Finding a suitable minimum direct gap among crystals that contain lithium

Here the question is which of 12 crystals that contain lithium reaches a minimum direct gap of 3.126 eV, within 0.100 eV. The candidates are calculated with WC in FLEUR, one at a time. Before these calculations, the structures had been relaxed with another method, PBE.

The following table lists the candidates together with their mean atomic mass, which is already known.

| candidate | mean atomic mass (u) |
|---|---|
| Li2CuBr2Cl (P3m1) | 45.45 |
| KLiAu2S2 (Amm2) | 84.02 |
| Li2Te (antifluorite) | 47.16 |
| NaLiIr2O4 (P2/m) | 59.80 |
| K2LiSb (Cmcm) | 51.72 |
| LiYTe2 (R3m) | 87.76 |
| LiZr2BiO6 (P4/mmm) | 49.44 |
| NaLi4Tl3S4 (P-43m) | 66.01 |
| Li2ZrF6 (P-31m) | 24.34 |
| LiInO2 (I4_1/amd) | 38.44 |
| LiZnF3 (Cmcm) | 25.86 |
| LiZr2AsO6 (P4/mmm) | 36.03 |

Since earlier results for crystals that contain lithium show that a higher mean atomic mass mostly goes with a smaller minimum direct gap, we can use the mean atomic mass to guide the choice. Our first choice is LiZr2AsO6, and its minimum direct gap turns out to be 1.036 eV. Below the target: a lower mean atomic mass is needed, and Li2ZrF6, at 24.34 u, gives 6.781 eV. Joining the last two results with a straight line points to a mean atomic mass near 31.78 u. The closest remaining candidate is LiZnF3, at 25.86 u, which yields 4.420 eV. After three runs, it is worth taking stock. The rule behind the search, together with the values computed so far, places the wanted mean atomic mass between 25.86 u and 36.03 u. None of the candidates left to try has a value in that interval, so the search stops at this point. Of the crystals computed, LiZnF3 came closest, at 4.420 eV.